Target: a density of 4.445 g/cm³, within 0.100 g/cm³, among 11 crystals that contain bromine. Each candidate is calculated in turn using r2SCAN+rVV10 in the unnamed code.

Each candidate's mean atomic mass is known in advance:

```
candidate      structure  mean atomic mass (u)
Cs2MgPbBr6          Pmm2                    98
CrSBr               Pmmn                    55
PbSbS2Br            C2/m                    95
SnBiBr              P3m1                   136
Al2BrN             P-6m2                    37
K2BrCl            P4/mmm                    48
Na3LiAgBr2Cl3       Imm2                    45
MoTe4Br              P-1                   114
K2SnPbBr6         P4/mmm                    88
NaLiNb2Br12           Pc                    73
CrBr3                R-3                    73
```

The choice is guided by earlier results for crystals that contain bromine: where the mean atomic mass is higher, the density is mostly higher too. The first candidate is Al2BrN, with a density of 3.102 g/cm³. Below target. Next is NaLiNb2Br12, whose mean atomic mass is higher, at 73 u. It returns 4.237 g/cm³. The last result is too low, so a crystal with a higher mean atomic mass comes next: K2SnPbBr6, at 88 u. It gives 3.715 g/cm³. The result for K2SnPbBr6 moved away from the target, against the rule of thumb, so the mean atomic mass is not all that counts. The search continues. As the value is below the target, Cs2MgPbBr6 is chosen next for its higher mean atomic mass of 98 u. It yields 4.489 g/cm³. The search ends with this crystal, which meets the target after four runs.